In this exercise we look for the biaxial strain in the (0001) plane at which Cd2HgSeS2 (P3m1) has a maximum zone-centre phonon frequency without LO shift of 291.0 cm⁻¹, within 0.5 cm⁻¹. The calculations are done with PBE+D3(BJ) in SIESTA. Runs are available only at -0.8, 0, +0.8 and +1.6 %, and no intermediate settings may be used.

A first calculation at 0 % yields 287.2 cm⁻¹.

This is too low, and a single run does not tell us which way to go, so we make a second run at −0.8 %. It gives 290.7 cm⁻¹.

This falls within the tolerance, and with it the search ends after two runs in all.